We want to find the share of S replaced by Se at which PtS (rock salt) has a density of 12.535 g/cm³, give or take 0.030 g/cm³. To get there we run PBEsol calculations in VASP. Keep in mind that runs are possible only at 0, 25, 50, 75 and 100 %, and at no other setting.

We begin at 100 %, which gives 12.871 g/cm³. Since the first run sat at one end of the range and its value was already too high, there is only one direction left to go. So we move to 75 %, which gives 12.696 g/cm³. From the last two runs, a linear estimate says about 52 %. We go to 50 %, as close as we can get, and the result is 12.538 g/cm³. That is within the tolerance, and the search stops after three runs.